### Control of volume per atom in NbAs (I4_1md) by biaxial strain in the (110) plane

The objective is a volume per atom of 17.3 Å³ for NbAs (I4_1md), to within 0.1 Å³, by adjusting the biaxial strain in the (110) plane. Each run is an r2SCAN calculation in VASP. Calculations are available only at the following settings: -2, -1, 0, +1 and +2 %.

The starting point is 0 %. The result there is 17.6 Å³. With the result too high, the next setting is chosen on the side indicated by physics: stretching a crystal usually gives it more volume. The run at -2 % returns 17.0 Å³. Drawing a straight line through the two most recent results gives an estimate of about -1.0 %. At -1 %, the nearest setting available, the value is 17.3 Å³. This is within the tolerance of the target, and the search ends.